Matching a target electron affinity within films that contain oxygen

To find a crystal among 15 films that contain oxygen with an electron affinity of 1.873 eV to within 0.100 eV, sequential WC calculations were carried out in SIESTA. The geometries were taken from an earlier relaxation with PBE. For each candidate, the band gap had been obtained in earlier calculations. These values are shown below.

```
candidate	crystal structure	film	band gap (eV)
In2WO6(001)	P4_2/mnm	14.5 Å	1.103
AlInCdO4(11-20)	R3m	5.0 Å	0.837
Al2O3(100)	C2/m	17.4 Å	4.171
LaAlO3(100)	I4/mcm	5.4 Å	3.747
SiGeO4(010)	Pc	14.3 Å	2.892
TiO2(001)	Pnma	13.6 Å	2.372
MgZnO2(11-20)	P3m1	8.2 Å	2.144
Mg2ZnCdO4(010)	Cm	5.1 Å	1.735
Na2TaNbO6(11-20)	R-3	8.3 Å	2.346
ZrHfO4(100)	P2_1	15.3 Å	3.393
GaInO3(0001)	R-3	19.1 Å	1.449
Ge2N2O(010)	Cmc2_1	11.7 Å	1.599
Mg2ZnO3(001)	Immm	9.1 Å	1.460
Y2Si2O7(110)	–	11 Å, O at the surface	4.331
Y2Si2SeO6(110)	–	11 Å, Se at the surface	3.887
```

Among films that contain oxygen, a larger band gap had mostly gone with a smaller electron affinity in earlier results, and this was used to select the next candidate.

The search started with SiGeO4(010) and obtained 4.992 eV. The result exceeded the target, so a candidate with a larger band gap was calculated next. For Y2Si2O7(110), with 4.331 eV, the result was 1.878 eV. The search among crystals ended here, as this candidate matched the target within the tolerance.